Goal: find the biaxial strain in the (001) plane that brings the volume per atom of NaCuO (I4/mmm) to 15.13 Å³, give or take 0.04 Å³. Method: PBE, code: VASP. Runs are possible only at -3.6, -2.4, -1.2 and 0 %.

Our first setting is 0 %. It gives 15.67 Å³. The current result is too high. It helps to recall that stretching a crystal usually gives it more volume. Following that, we moved to −2.4 %, with a result of 15.14 Å³. That meets the target of 15.13 Å³ within the tolerance, so no further runs are needed.